Among 14 crystals of space group Imm2 that contain phosphorus, the aim is to find a crystal with a density of 4.85 g/cm³, within 0.20 g/cm³. Each candidate is calculated in turn, using PBEsol in VASP 6.6.1. The mean atomic mass of every candidate is already known and is listed in the table below.

```
candidate   mean atomic mass (u)
GaInBP3                       48
NbAs2PI2                      88
In3Sb2P                      103
AlB2P3                        24
Ga3AsP2                       58
CsTlP2S6                      59
Al3Sb2As4P                    66
In3BiAsP                     110
B3P2N                         18
AlB2P2N                       21
TaNbAsP                       95
HfMoP2                        84
Ga2In3AsP4                    68
Al2BAsP2                      34
```

Among crystals of space group Imm2 that contain phosphorus, earlier results show that those with a higher mean atomic mass mostly have a higher density. This guides the choice of the next candidate.

For In3Sb2P, the first crystal calculated, the density is 5.48 g/cm³. Since the result lies above the target, a crystal with a lower mean atomic mass is taken next: TaNbAsP, at 95 u, which gives 9.68 g/cm³. Here the rule of thumb fails: TaNbAsP moves the result away from the target, showing that the mean atomic mass alone does not determine it. The workflow continues with another candidate. Since the result lies above the target, a crystal with a lower mean atomic mass is taken next: AlB2P3, at 24 u, which gives 2.77 g/cm³. A linear estimate based on the last two results points to a mean atomic mass of about 45 u, so GaInBP3, whose mean atomic mass of 48 u is nearest among those left, is calculated next. It gives 4.32 g/cm³. The linear estimate from the last two results is a mean atomic mass of about 56 u. Among those left, Ga3AsP2 lies closest (58 u) and gives 4.58 g/cm³. A straight line through the last two results puts the target at a mean atomic mass of about 68 u. Of the remaining candidates, Ga2In3AsP4 comes closest with 68 u, and it gives 4.78 g/cm³. The result matches the target of 4.85 g/cm³ within the tolerance, so the search stops with this crystal.